The aim is to find, among 12 crystals that contain silicon, one with a minimum direct gap of 1.1 eV, within 0.1 eV. Candidates are calculated one by one with WC in FLEUR MaX-R8.1. The geometries used here were relaxed with PBE in an earlier step.

The mean atomic mass is already known for every candidate:

| candidate | mean atomic mass (u) |
|---|---|
| Si3GeO8 (P2/m) | 23.7 |
| Si3N4 (Fd-3m) | 20.0 |
| SiO2 (P3_221) | 20.0 |
| ZrSiO4 (P-4m2) | 30.6 |
| SiGe (wurtzite) | 50.4 |
| Si3CO8 (Cmmm) | 18.7 |
| SiGeSn2O8 (Immm) | 38.8 |
| SnSiO4 (I4_1/amd) | 35.1 |
| SnSiO4 (Cmmm) | 35.1 |
| SiSn3C4 (P-43m) | 54.0 |
| SiGeSn2O8 (Cmm2) | 38.8 |
| Si2SnC3 (P3m1) | 35.2 |

Earlier results for crystals that contain silicon show that a higher mean atomic mass mostly goes with a smaller minimum direct gap. This guides the choice.

First calculated is SnSiO4 (Cmmm): 1.7 eV.

Above the target. Next is SiGeSn2O8 (Immm), whose mean atomic mass is higher at 38.8 u, giving 1.1 eV.

This is the crystal the search was looking for.